**Matching a target elastic constant C11 within a set of crystals of space group P3m1 that contain phosphorus**

Which of 10 crystals of space group P3m1 that contain phosphorus has an elastic constant C11 of 172.4 GPa, to within 3.0 GPa? To answer this, the elastic constant C11 is calculated candidate by candidate with PET-OMat-S, using UPET. The table below gives, for each candidate, the mean nearest-neighbour distance obtained in earlier calculations.

```
candidate	mean nearest-neighbour distance (Å)
Al3Ga3SbP5	2.41
Ga6SbP5	2.41
Al6SbP5	2.41
Al5GaAs3P3	2.41
MnCdPI	2.73
Al3Sb2P	2.55
Ga6Sb3As2P	2.53
Ta3Nb5P8	2.55
In6SbP5	2.60
MnCrGeP	2.34
```

Among crystals of space group P3m1 that contain phosphorus, a larger mean nearest-neighbour distance has in earlier results mostly gone together with a lower elastic constant C11. The search uses this to decide which candidate to try.

1. The first candidate is Ga6SbP5, for which the elastic constant C11 comes out as 121.3 GPa.
2. This is too low, so the next candidate should have a smaller mean nearest-neighbour distance. We choose MnCrGeP, whose mean nearest-neighbour distance is 2.34 Å, and obtain 172.8 GPa.

With this value inside the tolerance, the crystal sought has been found, and the search ends after two runs.